**Determination of the biaxial strain in the (0001) plane at which Ga3InSb4 (P3m1) attains a specified mean nearest-neighbour distance**

Calculations with PBEsol in ABINIT are used to establish the biaxial strain in the (0001) plane that gives Ga3InSb4 (P3m1) a mean nearest-neighbour distance of 2.695 Å, to within 0.003 Å. No settings other than -3, -1.5, 0, +1.5 and +3 % are available for runs.

A first calculation is made at 0 %, with the result 2.672 Å.
The current value being too low, the next setting is taken on the side indicated by the fact that stretching a crystal usually moves its atoms apart. At +3 %, 2.693 Å is found.
With this result inside the tolerance, the search is complete after two runs.